Ni4SiGe3 (Pm): pressure needed for a chosen volume per atom

Target: a volume per atom of 12.701 Å³ for Ni4SiGe3 (Pm), within 0.020 Å³, to be reached by adjusting the pressure. Runs use PBEsol in GPAW 26.7.0. We can run at 0, 1.5, 3 and 6 GPa, nothing in between.

At 0 GPa the result is 12.811 Å³. Next run: 3 GPa, chosen because the value is too high and pressure lowers the volume per atom. It gives 12.584 Å³.

Following a straight line through the last two runs, about 1.5 GPa should hit the target. At 1.5 GPa, the nearest setting available, the result is 12.695 Å³. Close enough to 12.701 Å³, and the search stops here.

The runs, in the sequence they were carried out:

| pressure (GPa) | volume per atom (Å³) |
|---|---|
| 0 | 12.811 |
| 3 | 12.584 |
| 1.5 | 12.695 |